### Choosing the strain along [0001] under uniaxial stress that gives Al5GaN6 (P3m1) a target minimum direct gap

We search for the strain along [0001] under uniaxial stress that gives Al5GaN6 (P3m1) a minimum direct gap of 3.387 eV within 0.020 eV. The minimum direct gap is calculated with revPBE in SIESTA 5.4.2. Before these calculations, the structures were relaxed with PBEsol. Only the settings -2.4, -1.2, 0, +1.2 and +2.4 % are available for calculation.

Run 1 is at 0 % and gives 3.654 eV. The value is too high. The direction is not yet known, so a further run is made at +1.2 %. It yields 3.526 eV.

A linear estimate from the last two runs places the target near +2.5 %. The run at +2.4 %, the nearest available setting, gives 3.388 eV. The target is met within the tolerance. The search ends with this run.